Worked example: the share of Si replaced by Bi at which Si (Pm-3m) reaches a given volume per atom

We wish to know the share of Si replaced by Bi at which the volume per atom of Si (Pm-3m) comes to 31.569 Å³, give or take 0.700 Å³. Calculations with PBEsol, carried out in VASP, will settle the question. The settings at which a run can be made are 0, 25, 62.5, 87.5 and 100 %, and none besides.

At 100 % the calculation gives 33.392 Å³. The opening run, at an extreme setting, gave too high a value. That leaves settings on a single side. Next is 87.5 %, with a result of 31.591 Å³. This lies within the tolerance, so we are finished after two runs.